Finding the biaxial strain in the (010) plane that gives W3MoSi7Ge (Amm2) a chosen volume per atom

The question here is at which biaxial strain in the (010) plane the volume per atom of W3MoSi7Ge (Amm2) reaches 13.0 Å³, to within 0.1 Å³. We answer it with r2SCAN calculations in VASP 6.6.1. The calculations can only be run at the following settings: -3, -1.5, 0, +1.5 and +3 %.

Our first calculation is at 0 %. The result is 13.6 Å³. The result so far is too high. Since stretching a crystal usually gives it more volume, the next setting should lie on the side that corrects this, so we ran -3 %, which gave 13.0 Å³. The value is within the tolerance, which completes the search after two runs.